Screening films that contain tellurium by work function

Question: which of these 11 films that contain tellurium reaches a work function of 4.44 eV, within 0.03 eV? We answer it with r2SCAN in VASP 6.6.1, one candidate per run.

Here is the mean nearest-neighbour distance for each candidate, taken from earlier calculations.

```
candidate	crystal structure	film	mean nearest-neighbour distance (Å)
PtTe(10-10)	NiAs type	3.7 Å	2.745
Cd2TeSe(100)	P4/nmm	6.2 Å	2.732
In2TeSe(11-20)	R-3m	8.5 Å	2.869
Sn2TeSe(11-20)	R-3m	6.5 Å	2.945
GaSnTe2(110)	P4/mmm	6.1 Å	2.883
ReMoTe2S2(110)	Imm2	5.0 Å	2.474
ZnCuTe2(11-20)	P3m1	4.1 Å	2.478
GaInTe2(11-20)	R-3m	8.5 Å	2.800
GaIn2Te2Se(11-20)	P3m1	4.2 Å	2.740
Zr5Te4(110)	I4/m	15.2 Å	2.927
Al2GaInTe3Se(010)	Immm	14.6 Å	2.830
```

Earlier results for films that contain tellurium show a pattern. Those with a larger mean nearest-neighbour distance mostly have a smaller work function. This guides our choice.

First we calculate GaIn2Te2Se(11-20). Its work function is 4.62 eV. The result is too high, so we go to a larger mean nearest-neighbour distance. The next candidate is GaInTe2(11-20) (mean nearest-neighbour distance 2.800 Å). We get 4.73 eV. For GaInTe2(11-20), the value went the wrong way. The rule of thumb does not hold here. The mean nearest-neighbour distance is not the only factor. The search goes on. Since the result exceeds the target, the search turns to GaSnTe2(110), whose mean nearest-neighbour distance is larger, at 2.883 Å. Its result is 4.45 eV. This is the crystal we were looking for.